To find an elastic constant C11 of 405.2 GPa, within 10.0 GPa, among 11 crystals that contain nitrogen, we calculate the elastic constant C11 of single candidates in turn, with PET-OMat-S in UPET 0.3.1. For each candidate, the table lists the formation energy from earlier calculations.

| candidate | formation energy (eV/atom) |
|---|---|
| Al2GaN3 (I4/mmm) | -0.8427 |
| Ni2CN (P4/mmm) | 0.8231 |
| ZrTi2WN4 (P-3m1) | -1.1570 |
| HfCuN2 (I4_1/amd) | -0.7425 |
| LaVBN (P4/nmm) | -0.8176 |
| ZrTi4N5 (R-3m) | -1.7579 |
| Hf5C2N3 (I4/mmm) | -1.5258 |
| Al2B2PN3 (P3m1) | -0.8012 |
| Ti2VN3 (I4/mmm) | -1.5306 |
| HfC5N8 (I-4) | 0.2347 |
| WN (wurtzite) | -0.1722 |

To choose the next candidate, we use a trend seen in earlier results for crystals that contain nitrogen: where the formation energy is higher, the elastic constant C11 is mostly lower.

Starting with Hf5C2N3, we obtain 448.9 GPa. The result is above the target. We therefore try ZrTi2WN4, with a higher formation energy of -1.1570 eV/atom, and obtain 424.6 GPa. By a straight-line estimate, we want a formation energy of about -0.8626 eV/atom. The remaining candidate closest to this is Al2GaN3, at -0.8427 eV/atom, and it gives 533.4 GPa. The value for Al2GaN3 lies further from the target, which the rule of thumb did not predict. So the formation energy is not all that matters, and we go on. Since we are above the target, we choose a crystal with a higher formation energy. HfC5N8, at 0.2347 eV/atom, gives 136.2 GPa. A linear estimate from the last two results points to a formation energy of about -0.4950 eV/atom. Of those left, HfCuN2 is nearest at -0.7425 eV/atom. It gives 401.6 GPa. This crystal meets the requirement, which completes the search.